At which biaxial strain in the (001) plane does the volume per atom of Na2S (antifluorite) reach 23.70 Å³, to within 0.03 Å³? Calculations with PBE in VASP 6.6.1 can answer that. Runs are possible at -0.5, 0, +0.5 and +1 %, and at no other settings.

The search opens at 0 %, with a result of 23.51 Å³.

The result so far is too low, and physics points the way: stretching a crystal usually gives it more volume. Moving accordingly to +0.5 % gives 23.68 Å³. Close enough: the search is complete.